We look among 9 crystals that contain cobalt for a Debye temperature of 382.3 K within 4.0 K, calculating one candidate after another with PET-OMat-S in UPET. Mean nearest-neighbour distance for each candidate, from earlier calculations:

<table>
<tr><th>candidate</th><th>structure</th><th>mean nearest-neighbour distance (Å)</th></tr>
<tr><td>CoCuPdSn</td><td>Pmm2</td><td>2.702</td></tr>
<tr><td>Co2NiPt</td><td>P3m1</td><td>2.491</td></tr>
<tr><td>Co3NiPd2O6</td><td>C2/m</td><td>1.925</td></tr>
<tr><td>Co3GeSnS2</td><td>R-3m</td><td>2.299</td></tr>
<tr><td>MnFe2Co</td><td>Cmmm</td><td>2.444</td></tr>
<tr><td>Co2GeP</td><td>P-6m2</td><td>2.325</td></tr>
<tr><td>TiCoPd3Si10</td><td>R3m</td><td>2.436</td></tr>
<tr><td>Ta4Co7Ag</td><td>C2/m</td><td>2.495</td></tr>
<tr><td>FeCoB2</td><td>Pbcm</td><td>1.975</td></tr>
</table>

For crystals that contain cobalt, earlier results link a larger mean nearest-neighbour distance mostly to a lower Debye temperature. The next candidate is picked accordingly. First: Co3GeSnS2, giving 398.8 K. The result is too high. Co2GeP, with the larger mean nearest-neighbour distance of 2.325 Å, follows and gives 419.9 K. Against the rule of thumb, Co2GeP lands further from the target. Mean nearest-neighbour distance alone does not decide, and the search goes on. To come down, the search turns to a larger mean nearest-neighbour distance: TiCoPd3Si10 (mean nearest-neighbour distance 2.436 Å) yields 381.5 K. So this crystal is the one sought.